## Finding the biaxial strain in the (100) plane that gives MgZn3O4 (I-42m) a chosen volume per atom

The volume per atom of MgZn3O4 (I-42m) is to reach 11.69 Å³ within 0.01 Å³. The biaxial strain in the (100) plane needed is found by calculations with rigid-ion Morse in LAMMPS 22 Jul 2025. Runs are possible only at -3, -1.5, 0, +1.5 and +3 %.

The first run, at 0 %, gives 11.77 Å³. The result is too high, and stretching a crystal usually gives it more volume. The search therefore continues with -3 %, giving 11.59 Å³.

A straight line through the last two results points to about -1.3 %. The nearest setting, -1.5 %, gives 11.69 Å³. The search is complete after three runs, as this result lies within tolerance.

The runs described above, in order:

```
strain (%)  volume per atom (Å³)
0                          11.77
-3                         11.59
-1.5                       11.69
```